The target was a minimum direct gap of 0.27 eV, within 0.06 eV. The candidates were 11 crystals of space group Pm. I calculated one at a time, with PBE in VASP 6.6.1.

Earlier calculations give the volume per atom for each candidate:

| candidate | volume per atom (Å³) |
|---|---|
| MgZnCd2Se4 | 27.5 |
| KLaAl2As2 | 32.1 |
| Al3InSb4 | 31.7 |
| AlGa2TlP4 | 22.5 |
| Ge2SnN4 | 14.0 |
| Ga2BAsN4 | 10.6 |
| Al10SbAsP8 | 21.9 |
| La3LuO6 | 16.0 |
| Y2AlGaIn2N6 | 12.3 |
| AlGaSbP | 25.3 |
| ScAlIn2N4 | 14.2 |

The choice follows a trend seen for crystals of space group Pm: where the volume per atom is larger, the minimum direct gap is mostly smaller.

I started with Al10SbAsP8, which gave 0.45 eV.

That is too high, so I picked a crystal with a larger volume per atom: AlGaSbP, at 25.3 Å³. It gave 0.22 eV.

This one fits, so I stopped here.